The aim is to find, among 15 crystals that contain yttrium, a crystal whose volume per atom is 20.63 Å³ to within 0.60 Å³. Candidates are calculated one after another using PET-MAD-S 1.6 in UPET.

For all candidates, the mean atomic mass is available in advance, as follows.

```
candidate          mean atomic mass (u)
KYPt2Bi2 (Pmm2)                   156.0
YPt (Pnma)                        142.0
Y5InN6 (C2/m)                      53.6
LuYSe2F2 (R-3m)                    76.6
Y3ScCu4 (Im-3m)                    70.7
YAgS2 (R-3m)                       65.2
YInPt2As (P4/nmm)                 133.8
Y2Sc4AlGaN8 (P1)                   35.4
LaY2Cd3 (P-3m1)                   109.0
YSc2Al3N6 (P2/m)                   28.7
Y3Ga2InN6 (Cm)                     50.4
YSc6Ga3N10 (Amm2)                  35.4
YInN2 (R-3m)                       57.9
YZrHCl (R3m)                       54.1
YCuO2 (R-3m)                       46.1
```

Earlier results for crystals that contain yttrium show that those with a higher mean atomic mass mostly also have a larger volume per atom. This relation guides the choice of the next candidate.

1. Calculation begins with KYPt2Bi2, which gives 26.80 Å³.
2. The last value being too high, LaY2Cd3 follows, with a lower mean atomic mass of 109.0 u. It returns 27.38 Å³.
3. The value for LaY2Cd3 runs counter to the rule of thumb, moving away from the target. Mean atomic mass is therefore not the sole guide, and further candidates are considered. Being too high, the last result points to a lower mean atomic mass. YInN2, with 57.9 u, is calculated next and gives 13.49 Å³.
4. From the last two results, a straight line indicates a mean atomic mass of roughly 84.2 u. LuYSe2F2, whose mean atomic mass of 76.6 u is nearest among those left, gives 20.50 Å³.

This is the crystal that was sought, and the search ends here.